# The mean nearest-neighbour distance as a search criterion across crystals of space group Fm-3m

Target: a mean nearest-neighbour distance of 3.113 Å, within 0.030 Å. Candidates: 14 crystals of space group Fm-3m. Method: SevenNet-l3i5+D3(BJ) in SevenNet 0.13.0, one candidate per run.

The known mean atomic masses of the candidates are as follows.

| candidate | mean atomic mass (u) |
|---|---|
| Rb2PdCl6 | 54.45 |
| Rb2NaAlF6 | 33.49 |
| Cs3AlF6 | 53.97 |
| Rb2PdF6 | 43.48 |
| SrHf2PbO6 | 74.78 |
| Ba2ZrTiO6 | 50.97 |
| Rb2KAlF6 | 35.10 |
| Cs3CeF6 | 65.28 |
| Cs2NaLaBr6 | 90.71 |
| Ba2LuSbO6 | 66.74 |
| Rb2PdBr6 | 84.09 |
| Rb2AlAuF6 | 50.89 |
| Rb2NaScF6 | 35.29 |
| Rb2KAsCl6 | 49.77 |

In earlier results for crystals of space group Fm-3m, a larger mean nearest-neighbour distance mostly comes with a higher mean atomic mass. Candidates are chosen with this in mind.

We start with Rb2NaScF6. It gives 2.264 Å. Since the value is too low, we try Rb2PdBr6. Its mean atomic mass of 84.09 u is higher. The result is 2.763 Å. Since this is too low, a crystal with a higher mean atomic mass is taken next: Cs2NaLaBr6, with a mean atomic mass of 90.71 u, which gives 3.111 Å. With 3.111 Å, Cs2NaLaBr6 meets the target.